# Choosing the biaxial strain in the (0001) plane for a target minimum direct gap in Na3BrCl2 (P-6m2)

The task is to find the biaxial strain in the (0001) plane at which the minimum direct gap of Na3BrCl2 (P-6m2) reaches 3.773 eV, within 0.005 eV. We answer this with PBEsol calculations in FLEUR. The settings we are able to run are -3, -1.5, 0, +1.5 and +3 %, and no others.

The first setting is 0 %, which gives 3.850 eV.

Since the value is too high and one run gives no direction, we try +1.5 % next, which gives 3.867 eV.

The result moved the wrong way, so we turn around and run at -1.5 %. This gives 3.818 eV.

A straight line through the last two runs reaches the target at about -4.3 %. The nearest setting available is -3 %, which gives 3.770 eV.

The result lies within the tolerance, which completes the search.